Among 14 crystals that contain zinc, a crystal with a density of 4.63 g/cm³ within 0.20 g/cm³ is sought. The candidates are calculated one after another with PBE in the unnamed plane-wave code.

The mean atomic mass is already known for each candidate and is listed in the following table.

| candidate | structure | mean atomic mass (u) |
|---|---|---|
| ZnCd5Se6 | P-4m2 | 91.77 |
| ZnS | P4_12_12 | 48.72 |
| Zn2BeS2O | P6/mmm | 36.65 |
| Zn2W | cubic Laves | 104.87 |
| Zn4BeO | P-6m2 | 47.76 |
| ZnS7 | R3m | 36.23 |
| Zn2Be3Se5 | Imm2 | 55.27 |
| Zn2Sb3O2 | P4/mmm | 75.43 |
| ZnCd2Te2S | P4/mmm | 96.24 |
| Zn2Ga3Si3N8 | Cm | 33.52 |
| ZnMo3 | Cu3Au type | 88.31 |
| ZnSe3 | P-42_1m | 75.57 |
| ZnSnN | P4/mmm | 66.03 |
| Zn6O | R-3m | 58.33 |

Earlier results for crystals that contain zinc show that those with a higher mean atomic mass mostly have a higher density. This trend was used to guide the choice of candidates.

Calculation of ZnS as the first candidate yields 3.99 g/cm³. The value is too low, and Zn2Be3Se5, having a higher mean atomic mass of 55.27 u, is therefore examined. It gives 4.67 g/cm³. This crystal is therefore the one that was sought, and the search was concluded after two runs.